## Formation energy among crystals of space group I-42m that contain selenium

We look among 11 crystals of space group I-42m that contain selenium for one with a formation energy of -1.05 eV/atom, within 0.03 eV/atom. Each candidate is calculated separately with PET-OMat-S in UPET. Earlier calculations give the mean nearest-neighbour distance of each candidate, as listed in the table below.

```
candidate   mean nearest-neighbour distance (Å)
Rb3TaSe4                                  2.797
ZnCu2GeSe4                                2.431
MgAl2Se4                                  2.456
Zn2GaCuSe4                                2.452
Cu3AsSe4                                  2.416
Mg2GaAgSe4                                2.514
Rb3VSe4                                   2.724
Cu2HgSnSe4                                2.497
Cu2ZnSnSe4                                2.463
Ca2GaCuSe4                                2.569
NbCu3Se4                                  2.432
```

Previous results for crystals of space group I-42m that contain selenium indicate that the formation energy is mostly lower when the mean nearest-neighbour distance is larger. That helps us choose among the candidates. Our first candidate, Mg2GaAgSe4, gives -0.85 eV/atom. The value exceeds the target. Next is Rb3VSe4, with a larger mean nearest-neighbour distance, namely 2.724 Å. The calculation gives -0.97 eV/atom. That is too high, so the next candidate has a larger mean nearest-neighbour distance: Rb3TaSe4, with 2.797 Å. It gives -1.07 eV/atom. This crystal matches the target of -1.05 eV/atom, and the search ends after three runs.